The aim is to establish, by PET-MAD-S 1.6 calculations in UPET 0.3.1, the pressure at which the lattice parameter a of RbLiAu2 (P4/mmm) equals 3.3351 Å to within 0.0100 Å. Only the settings 0, 2, 4 and 8 GPa are available for calculation.

A first calculation at 8 GPa yields 3.1401 Å.
Because pressure usually shortens the lattice parameters, a value that is too low points towards 4 GPa. That setting is run next and yields 3.2496 Å.
The last two runs, joined by a straight line, point to about 0.9 GPa. The run at 0 GPa, the nearest available, gives 3.4306 Å.
On a linear estimate the target lies at roughly 2.1 GPa, so the next run was at 2 GPa. It gives 3.3293 Å.
This is within tolerance of the target, so the search ends after four runs.